# Matching a target work function within a set of films that contain copper

We searched 11 films that contain copper for a work function of 4.31 eV (within 0.05 eV). The work function of each candidate was computed in turn with PBEsol in the unnamed code.

Each candidate's mean nearest-neighbour distance is already available from earlier calculations, and we list these values here.

\begin{tabular}{lrrr}
\hline
candidate & crystal structure & film & mean nearest-neighbour distance (Å) \\
\hline
Al2CuRu(110) & P4/mmm & 6.4 Å & 2.55 \\
Hf4CuAu(110) & – & 9 Å, Cu at the surface & 2.75 \\
Ti2CuAg(110) & P4mm & 8.9 Å & 2.59 \\
AlCu(100) & C2/m & 13.7 Å & 2.45 \\
AlCoCu(110) & I4mm & 6.0 Å & 2.41 \\
AlCu8(110) & I4/mmm & 10.8 Å & 2.50 \\
Ni6CuAg(111) & – & 8 Å, Ag at the surface & 2.43 \\
BaCuAgGe2(100) & – & 9 Å, Cu at the surface & 2.66 \\
BaCu4As2(10-10) & R-3m & 6.0 Å & 2.48 \\
CoCuSn4(101) & P4/mmm & 14.4 Å & 2.65 \\
CuAsS(001) & – & 11 Å, As at the surface & 2.21 \\
\hline
\end{tabular}

For films that contain copper, earlier results indicate that the work function is mostly smaller where the mean nearest-neighbour distance is larger. We rely on this when choosing candidates.

First in line is Hf4CuAu(110). Its work function is 3.75 eV. Being below the target, this calls for a candidate with a smaller mean nearest-neighbour distance. Ti2CuAg(110), at 2.59 Å, gives 4.39 eV. A straight line through the last two results puts the target at a mean nearest-neighbour distance of about 2.61 Å. Of the candidates left, CoCuSn4(101) comes nearest, with 2.65 Å, and it gives 4.28 eV. That result lies within the tolerance, which makes this crystal the one sought. The search took three runs in total.